The aim is to find, among 11 crystals of space group Cc, one with a band gap of 2.7 eV, within 0.1 eV. Candidates are calculated one after another with LDA in GPAW. The crystal structures were relaxed beforehand with PBE. The known mean atomic masses of the candidates are listed below.

```
candidate  mean atomic mass (u)
BaLiB3S6                   33.6
InP3O9                     27.1
Si3Ge3N8                   29.6
AlGaInP3                   50.7
Li2GeS3                    30.4
Ga2S3                      47.1
BiSbTe3                   142.7
In2SbAs                   106.6
CuPdIr2B2                  96.0
BiSbS3                     85.4
BiSbSe3                   113.5
```

In crystals of space group Cc, as earlier results show, the band gap mostly falls as the mean atomic mass rises: a higher mean atomic mass goes with a smaller band gap. This guides the search. The search starts with BiSbTe3, which gives 0.2 eV. The value lies below the target, so the next candidate needs a lower mean atomic mass. BiSbS3, with 85.4 u, gives 1.2 eV. That is too low, so the next candidate has a lower mean atomic mass: BaLiB3S6, with 33.6 u. It gives 2.7 eV. This is the crystal the search was aiming for.